The aim is to find the biaxial strain in the (001) plane at which the volume per atom of SiGe3Sn2 (Imm2) comes to 26.16 Å³, within 0.03 Å³. Calculations with PBEsol in VASP are used for this. The available settings are limited to -1, -0.5, 0, +0.5 and +1 %, and no runs can be made at other values.

The first run, at 0 %, gives 26.02 Å³. The value obtained is too low. Physically, stretching a crystal usually gives it more volume. The search accordingly proceeds to +1 %, with a result of 26.31 Å³.

A linear estimate through the two latest runs gives about +0.48 %. The run at the nearest setting, +0.5 %, yields 26.17 Å³. This result, 26.17 Å³ at +0.5 %, meets the target of 26.16 Å³. The search ends after three runs.

The following table gives every run described so far, in order of execution.

\begin{tabular}{lr}
\hline
strain (\%) & volume per atom (Å³) \\
\hline
0 & 26.02 \\
1 & 26.31 \\
0.5 & 26.17 \\
\hline
\end{tabular}